Here, 12 crystals that contain gallium are candidates, and the task is to find one whose Debye temperature is 321 K, within 20 K. Debye temperature is calculated for each in turn with PBEsol in the unnamed plane-wave code.

From earlier calculations, the mean nearest-neighbour distance is known for every candidate:

```
candidate   structure  mean nearest-neighbour distance (Å)
GaIn6P7            R3                               2.4775
Ga6SbAsP4        C222                               2.3969
Sc2AlGaN4         I-4                               1.9615
AlGaInSb3          Cm                               2.6771
Ga7In          I4/mmm                               2.8800
GaIn6As7           R3                               2.5701
Li3Al2GaO6         Cm                               1.7822
Ga2In5N7          R3m                               2.0615
Ga3In5           Fmmm                               3.0730
GaIn6Sb7           R3                               2.7603
Ba2NbGaO6      P4/mmm                               2.1342
GaIn5Sb6         P3m1                               2.7780
```

Among crystals that contain gallium, a larger mean nearest-neighbour distance has mostly gone with a lower Debye temperature in earlier results. The search uses this as a guide.

1. Starting with GaIn5Sb6, the Debye temperature comes out as 196 K.
2. Too low. Next comes GaIn6P7, whose mean nearest-neighbour distance is smaller at 2.4775 Å, and it gives 309 K.

That value lies within the tolerance, and the search among crystals ends here after two runs.